Using PBEsol+D3(BJ) in VASP, we look for the share of P replaced by As that brings the density of AlP (zinc blende) to 2.4 g/cm³, within 0.1 g/cm³. Keep in mind that the settings are fixed in advance. Only 0, 25, 50, 75 and 100 % can be used.

A first calculation at 75 % yields 3.5 g/cm³. We are above the target, but one run cannot tell us the direction. A second run at 100 % gives 3.8 g/cm³. The value moved in the wrong direction, so we try 50 %, on the opposite side. It gives 3.1 g/cm³. The value moved toward the target, though not far enough. So we continue to 25 %, which gives 2.8 g/cm³. The direction is right and the step too small. The next run, at 0 %, gives 2.4 g/cm³. This is within the tolerance, so the search ends after five runs.